Our target is a volume per atom of 10.44 Å³ for MgCN2 (R-3m), within 0.01 Å³, and the setting to vary is the share of Mg replaced by Zn. Each run is an LDA calculation in VASP. Any answer has to come from a short list, since runs are available at 0, 25, 50 and 75 % and nowhere in between.

Starting at 75 %, we obtain 10.20 Å³. The search began at an extreme setting, and the result came out too low. That leaves settings on one side only. Trying 25 % next gives 10.36 Å³. That moved in the right direction but fell short, so we go further, to 0 %, and get 10.44 Å³. The run at 0 %, with 10.44 Å³, meets the target, so we can stop after three runs.